Which number of layers gives ZnSnS2 (R3m) a band gap of 1.696 eV, within 0.040 eV? To find out, we calculate the band gap with rev-vdW-DF2 in VASP at several settings. We can carry out runs at 1, 2, 3 and 4 layers and at no other settings.

At 4 layers, the starting point, the result is 0.914 eV. Starting at an end of the range gave a value that was too low. That leaves a single direction to search in, and the next choice is 2 layers. It yields 1.278 eV. Since we are closer but not yet there, the next run goes further, to 1 layer. It gives 1.700 eV. The search is finished, since this value is close enough to 1.696 eV. It took three runs.